The target is a density of 5.37 g/cm³ for HfSi3Ge3C (Pmm2), with a tolerance of 0.01 g/cm³. The biaxial strain in the (100) plane is varied, and each setting is calculated with PBEsol in VASP 6.6.1. Only the values -3, -2, -1 and 0 % can be sampled in the calculations.

We start at -3 %. The result is 5.50 g/cm³.

The value is too high at this point. We moved to -1 %, since stretching a crystal usually lowers its density. The new value is 5.37 g/cm³.

This value is close enough to the target. The search is complete after two runs.